Which of 10 crystals that contain antimony has an effective electron mass of 0.41 mₑ, within 0.04 mₑ? I calculated the effective electron mass with PBEsol in the unnamed code, one candidate at a time. The table below lists the band gap of each candidate, taken from earlier calculations.

```
candidate,band gap (eV)
YPtSb (half-Heusler),0.345
SbNO (I2_12_12_1),1.075
Al2Ga2SbAs3 (Amm2),0.308
Al3Sb2As (Imm2),0.963
Sc2NbSbO8 (Cm),3.170
TaSbO5 (I4mm),1.927
Ba2SbPO6 (Fm-3m),1.877
Al7Sb3As4 (R3m),0.492
ZrTiCo2Sb2 (P-4m2),1.001
Al2In2SbAsP2 (Pmm2),0.667
```

For crystals that contain antimony, earlier results indicate that a larger band gap mostly goes with a larger effective electron mass, and I chose the candidates with this in mind.

My first calculation was for Al2In2SbAsP2. The result is 0.10 mₑ.

Too low, so I looked for a larger band gap and took SbNO (1.075 eV). The result is 0.44 mₑ.

This crystal meets the target of 0.41 mₑ, and I ended the search here.